# Selecting from crystals of space group I4_1/a that contain oxygen by electronic permittivity

Among 9 crystals of space group I4_1/a that contain oxygen, we look for an electronic permittivity of 2.603, allowing 0.100. Candidates are calculated one after another with PBE in VASP.

For each candidate, the band gap is already known from earlier calculations:

```json
[
  {"candidate": "NaIO4", "band gap (eV)": 1.9},
  {"candidate": "KIO4", "band gap (eV)": 2.3},
  {"candidate": "RbIO4", "band gap (eV)": 2.5},
  {"candidate": "CaMoO4", "band gap (eV)": 3.4},
  {"candidate": "CaSeO4", "band gap (eV)": 3.3},
  {"candidate": "HfTiO4", "band gap (eV)": 3.2},
  {"candidate": "LuVO4", "band gap (eV)": 2.5},
  {"candidate": "ZrHfO4", "band gap (eV)": 4.3},
  {"candidate": "ScTaO4", "band gap (eV)": 3.8}
]
```

We are guided by a trend from earlier results for crystals of space group I4_1/a that contain oxygen: a larger band gap mostly comes with a higher electronic permittivity. Our first calculation, for ZrHfO4, yields 5.256. The value is above the target. The next candidate should have a smaller band gap. RbIO4 has 2.5 eV, and it gives 2.569. The calculation for RbIO4 gives 2.569 and meets the target, so the search ends after two runs.